Using PBEsol in the unnamed plane-wave code, we calculate the Debye temperature of one candidate after another from 9 crystals that contain calcium until one comes within 10 K of 249 K.

As a guide, the table below shows the mean atomic mass of each candidate, known beforehand.

```
candidate	mean atomic mass (u)
CaCuO2 (P4/mmm)	33.9
CaCuBi (half-Heusler)	104.2
CaCuBi (P6_3mc)	104.2
CaCo2O6 (P-31m)	28.2
CaSeO4 (Cmcm)	30.5
Ca4P2O (I4/mmm)	34.0
SrCa (Pmma)	63.8
CaAlAsO (P6_3mc)	39.5
Ca2ZnO3 (P-3m1)	32.3
```

Since earlier results for crystals that contain calcium show the Debye temperature mostly to be lower when the mean atomic mass is higher, the candidates are chosen with this in mind.

For the first candidate, CaCo2O6, the Debye temperature comes out at 527 K. The result is above the target. We therefore move to a higher mean atomic mass and take CaCuBi (half-Heusler) (104.2 u), which gives 249 K. This crystal meets the requirement, and the search is complete.